Finding the biaxial strain in the (0001) plane that gives B3Sb2P (P3m1) a chosen minimum direct gap

This section finds the biaxial strain in the (0001) plane at which the minimum direct gap of B3Sb2P (P3m1) comes to 0.808 eV, within 0.020 eV, using calculations with LDA in PySCF 2.15.1. The crystal structures had been relaxed with PBEsol before these calculations. Calculations are available only at -1, 0, +1 and +2 %.

At +1 %, the first calculation gives 0.938 eV. That is too high. To find out which way the value moves, a second run is made at -1 %, and it gives 1.199 eV. Drawing a straight line through the last two results puts the target near +2.0 %. The run is made at +2 %, the nearest available setting, and gives 0.809 eV. This meets the target of 0.808 eV within the tolerance, which ends the search.